The task is to determine at which biaxial strain in the (001) plane the in-plane stress of SiGe2C (P-4m2) comes to -3.295 GPa within 0.700 GPa. Each run is an r2SCAN+rVV10 calculation in VASP. We are restricted to the settings -3, -1.5, +1.5 and +3 %, and no other runs can be performed.

The first run, at +3 %, gives 6.017 GPa. So far the value is too high. Since more stretching needs more tensile stress, the next setting should lie on the side that corrects this, and we therefore try -1.5 %, which gives -3.559 GPa. The result lies within the tolerance, and the search for -3.295 GPa is complete after two runs. To hit -3.295 GPa exactly, interpolation between the runs suggests a setting of about -1.38 %.